To find which of 9 crystals that contain zirconium reaches a band gap of 4.7 eV within 0.2 eV, the band gap is calculated for one candidate after another with r2SCAN in VASP. From earlier calculations, the formation energy values are as follows.

```
candidate      structure  formation energy (eV/atom)
Zr3HfN4            P-6m2                       -1.95
Zr2HfNbSi4            Pm                       -0.85
ZrHfTi2Si4Ge4         C2                       -0.43
Zr3HfO8           I4/mmm                       -3.77
ZrSn3S8             R-3m                       -0.77
ZrHf2SnO8          I-42m                       -3.34
Y4ZrHfO10           Amm2                       -3.89
ZrHfN2O             I4mm                       -2.47
ZrHf3Si8            Amm2                       -0.58
```

For crystals that contain zirconium, previous results link a higher formation energy to a smaller band gap in most cases, which informs the next choice.

Starting with Zr3HfN4 gives a band gap of 0.0 eV. The result falls short of the target. Next is a crystal with a lower formation energy, Y4ZrHfO10 (-3.89 eV/atom), which gives 4.8 eV. This is the crystal that was looked for, after two runs.